The aim is to find, among 10 crystals of two elements, a crystal with a minimum direct gap of 6.334 eV, to within 0.200 eV. Each candidate is calculated in turn with revPBE in SIESTA 5.4.2. The geometries come from an earlier relaxation with PBEsol. Below, I list the known mean atomic mass of every candidate.

| candidate | structure | mean atomic mass (u) |
|---|---|---|
| Ga2O3 | C2/m | 37.49 |
| GaP | zinc blende | 50.35 |
| MgTe3 | P-42_1m | 101.78 |
| PtS | P4_2/mmc | 113.57 |
| SnO2 | rutile | 50.24 |
| OsSi | P2_13 | 109.16 |
| SiO2 | P6_222 | 20.03 |
| Ge3N4 | P6_3/m | 39.13 |
| SiO2 | P3_221 | 20.03 |
| Si5Ge | C2/m | 35.51 |

I rely on a trend from earlier results for crystals of two elements: those whose mean atomic mass is higher mostly have a minimum direct gap that is smaller.

The search begins with Ge3N4, with a minimum direct gap of 2.288 eV.

Since the value falls short, I move to a lower mean atomic mass and choose SiO2 (P6_222) (20.03 u). The result is 6.235 eV.

The result is close enough to 6.334 eV. I take this crystal as the answer.